This part of the report searches for the biaxial strain in the (001) plane that gives TaWMo (Fmm2) an in-plane stress of 5.1 GPa, within 0.6 GPa, based on calculations with PET-OMat-S in UPET 0.3.1. Only the settings -1.6, -0.8, +0.8 and +1.6 % were available for the runs.

A first run was made at −0.8 % and gave −2.9 GPa.

It is known that more stretching needs more tensile stress. As the current value was too low, this pointed towards +0.8 %, and that run returned 2.7 GPa.

A linear estimate from the last two runs puts the target near +1.49 %, so I chose the nearest available setting, +1.6 %, where the result is 5.2 GPa.

This value is sufficiently close to the target, and so no further runs were needed.